## Selecting among films that contain aluminium by electron affinity

Target: an electron affinity of 2.7 eV, within 0.1 eV. Candidates: 9 films that contain aluminium. Method: optB88-vdW in SIESTA 5.4.2, one crystal per run. Keep in mind that the geometries come from an earlier relaxation with PBE.

For each candidate we already have the band gap from previous calculations, as listed here:

| candidate | crystal structure | film | band gap (eV) |
|---|---|---|---|
| AlGa2SbAs2(11-20) | P3m1 | 4.2 Å | 1.6 |
| Al2Ga3P5(11-20) | R3m | 5.8 Å | 0.6 |
| ScAlGaN3(010) | Imm2 | 8.8 Å | 2.0 |
| AlGa2As2N(010) | Imm2 | 3.8 Å | 0.9 |
| AlGa2As3(010) | Imm2 | 18.3 Å | 1.0 |
| Al5Sb2P3(11-20) | R3m | 8.2 Å | 1.0 |
| Al2GaP3(010) | Cc | 11.7 Å | 1.3 |
| AlGaInP3(010) | Imm2 | 4.0 Å | 1.7 |
| AlCuO2(11-20) | P6_3/mmc | 7.2 Å | 1.6 |

For films that contain aluminium, previous results indicate that the electron affinity mostly falls as the band gap rises: a larger band gap tends to mean a smaller electron affinity. The choice of candidate follows this trend.

1. Run 1: Al2GaP3(010), giving 4.3 eV.
2. Too high. We move to a crystal with a larger band gap, namely AlGaInP3(010) (1.7 eV), which gives 3.8 eV.
3. That is above the target, so the next candidate should have a larger band gap: ScAlGaN3(010), whose band gap is 2.0 eV. It gives 2.7 eV.

This crystal meets the target of 2.7 eV within the tolerance, so it is the one we were looking for, found after three runs.